# Screening films with (111) faces for a target electron affinity

The task here is to pick out, from 13 films with (111) faces, one with an electron affinity of 4.549 eV to within 0.100 eV. The electron affinity is calculated one crystal after another, using r2SCAN in VASP. These runs start from structures that PBE had already relaxed.

From earlier calculations, the band gap of each candidate is already known:

```
candidate      crystal structure                               film  band gap (eV)
Cs2TeCl6(111)              Fm-3m                             12.5 Å            3.1
Mg2Sn(111)                     –            12 Å, Mg at the surface            0.4
Rb2TeCl6(111)              Fm-3m                             18.3 Å            2.9
Ca2HF3(111)                    –             13 Å, H at the surface            5.1
Ca2ClF3(111)                   –            13 Å, Cl at the surface            6.0
Si3Br(111)                     –  10 Å, H-capped, Br at the surface            1.1
Rb2SnBr6(111)              Fm-3m                             19.1 Å            1.8
Sr3H4Br2(111)                  –            10 Å, Br at the surface            2.4
K2PdCl6(111)               Fm-3m                              5.7 Å            1.7
Ca2BrF3(111)                   –            13 Å, Br at the surface            4.7
Si3H(111)                      –   10 Å, H-capped, H at the surface            1.4
SrF2(111)                      –             10 Å, F at the surface            7.1
Mg2Pb(111)          antifluorite                              4.0 Å            0.3
```

Guide for the choice: in earlier results for films with (111) faces, those with a larger band gap mostly have a smaller electron affinity. I started with Cs2TeCl6(111), which gives an electron affinity of 3.259 eV. Too low. Going to a smaller band gap, I picked Si3Br(111) (1.1 eV), which gives 4.483 eV. So this crystal is the one, and no further candidates need checking.